# Effect of biaxial strain in the (001) plane on the mean nearest-neighbour distance of AlAgSeS (I2_12_12_1)

Goal: find the biaxial strain in the (001) plane at which AlAgSeS (I2_12_12_1) has a mean nearest-neighbour distance of 2.3864 Å, within 0.0008 Å. We use PBE calculations in VASP. Values are available at -3, -2, -1 and 0 %. Other settings have no entries.

First run: at 0 %, 2.3925 Å.

Because stretching a crystal usually moves its atoms apart, a value that is too high calls for a move to -1 %. The run with -1 % gives 2.3867 Å.

This is close enough to 2.3864 Å. The search is complete.